Our target is a density of 4.997 g/cm³ for Zn2Si (antifluorite), with a tolerance of 0.007 g/cm³. The quantity to vary is the biaxial strain in the (001) plane. Calculations are done with HSE12s in the unnamed code. The calculations are limited to the settings -2, -1, 0, +1 and +2 %.

Start with a run at 0 %. This gives 5.066 g/cm³. The value so far is too high. We know that stretching a crystal usually lowers its density. This tells us which side to search. The next setting is +2 %, and it gives 4.976 g/cm³. The target lies between the results at 0 % and +2 %. So we try +1 %, which lies between them. It gives 5.013 g/cm³. Look at the neighbouring settings +1 % and +2 %. Their results bracket 4.997 g/cm³. Both miss the tolerance. The best available choice is +1 %, at 5.013 g/cm³. Interpolating linearly gives an estimate of about +1.4 %.

The table below lists all runs described above. They appear in the order in which they were made.

```
strain (%)  density (g/cm³)
0                     5.066
2                     4.976
1                     5.013
```